The question was what pressure brings the change in volume per atom of ScBiO3 (P4mm) to −10.9 %, give or take 0.5 %. I searched for the answer with PBEsol in VASP. Any run I do has to be at one of 4, 8, 12 and 16 GPa, as no other settings are possible.

My first run, at 4 GPa, gave −4.2 %. The value from my first run was too high, and that run had used the last setting available in that direction. That left one side only, so I tried 12 GPa and got −10.9 %. This meets the target of −10.9 % within the tolerance, and I ended the search after two runs.